# Finding the biaxial strain in the (001) plane that gives WMoSe2S2 (Pm) a chosen effective hole mass

At which biaxial strain in the (001) plane does the effective hole mass of WMoSe2S2 (Pm) reach 0.883 mₑ, within 0.009 mₑ? Calculations with PBE+D3(BJ) in VASP answer this. Calculations are available only at the following settings: -1, 0, +1 and +2 %.

At 0 %, the first calculation gives 0.805 mₑ. This lies below the target. To learn which way the value moves, we add a run at +2 %, and it gives 0.701 mₑ. From a straight line through the two most recent results, the target lies at about −1.5 %. So the next run is at −1 %, the nearest available setting. It gives 0.888 mₑ. With this, the target of 0.883 mₑ is met within the tolerance, and the search is complete.